At what strain along [001] under uniaxial stress does the minimum direct gap of ZrHf3O8 (Pmm2) come to 4.365 eV, give or take 0.008 eV? This search answers the question with LDA calculations run in GPAW. Runs are available at -1, -0.5, 0, +0.5 and +1 % and at no other settings.

Starting at 0 %, we get a result of 4.435 eV. The result is higher than wanted. Which way to move is not yet known from one run, so the next calculation is at +0.5 %. It gives 4.454 eV. The result went in the wrong direction, so we turn around to -1 %, which gives 4.299 eV. From the last two results, a linear estimate places the target at roughly -0.36 %. The run at -0.5 %, the nearest available setting, yields 4.368 eV. With this result inside the tolerance, we stop after four runs.